Goal: find among 11 crystals that contain sulfur a crystal whose minimum direct gap is 2.83 eV, within 0.10 eV. Each candidate was calculated separately with PBEsol+D3 in SIESTA. Values of volume per atom for all candidates were available from earlier calculations:

\begin{tabular}{lrr}
\hline
candidate & structure & volume per atom (Å³) \\
\hline
KHS & P2\_1/m & 21.654 \\
Li2S & Pnma & 13.660 \\
Zn3Te2S & I-4m2 & 24.004 \\
Al4Te2SeS & P3m1 & 26.685 \\
Cd2SeS & P3m1 & 26.061 \\
Cd3SeS2 & I-4m2 & 24.815 \\
SnS2 & P6\_3mc & 21.914 \\
Mg5ZnS6 & Cmmm & 17.126 \\
BiSBr & Pnma & 25.360 \\
In4TeSe2S & P3m1 & 29.346 \\
MgCd3Se2S2 & P3m1 & 25.076 \\
\hline
\end{tabular}

Earlier results for crystals that contain sulfur showed that those with a larger volume per atom mostly have a smaller minimum direct gap. This guided the choice of candidates.

The search began with Cd2SeS. Its minimum direct gap was 0.85 eV. Since the result was too low, we chose Mg5ZnS6, with a smaller volume per atom (17.126 Å³). Its result was 1.76 eV. The value was below the target. We moved to a smaller volume per atom and took Li2S (13.660 Å³), which gave 3.91 eV. Between 13.660 Å³ and 17.126 Å³ was where the volume per atom of the wanted crystal should have been, according to the search rule and the results collected. When the search ended, no candidate left untried had a volume per atom in that range. The result nearest to it came from Mg5ZnS6, at 1.76 eV.